## Identifying a candidate with the required band gap among crystals of space group Imm2

This section searches 10 crystals of space group Imm2 for one with a band gap of 0.307 eV within 0.070 eV. Each candidate's band gap is calculated in turn with LAK, using VASP. Prior to these calculations, all structures had been relaxed using PBEsol. The mean atomic mass is already known for every candidate and is listed below.

| candidate | mean atomic mass (u) |
|---|---|
| Al3SbAs2 | 58.8 |
| AlGaInSb3 | 96.1 |
| HfTaW2Mo2 | 153.2 |
| InSbTe2Se | 114.2 |
| SiGe2SnO8 | 35.0 |
| Al3GaInAs5 | 64.0 |
| Ga2InSb2As | 95.5 |
| Ga3Bi2As | 117.0 |
| CoCuPt | 105.9 |
| NbVIr2O8 | 54.7 |

The choice is guided by earlier results for crystals of space group Imm2, in which a higher mean atomic mass usually accompanies a smaller band gap. The search starts with Al3GaInAs5, which gives 1.835 eV. This is too high, so a crystal with a higher mean atomic mass comes next: Ga3Bi2As, whose mean atomic mass is 117.0 u. It gives 0.000 eV. Linear estimate from the last two results: mean atomic mass about 108.1 u. Closest remaining candidate: CoCuPt, at 105.9 u. Result: 0.000 eV. This is too low, so a crystal with a lower mean atomic mass comes next: Ga2InSb2As, whose mean atomic mass is 95.5 u. It gives 0.250 eV. This crystal is therefore the one being looked for.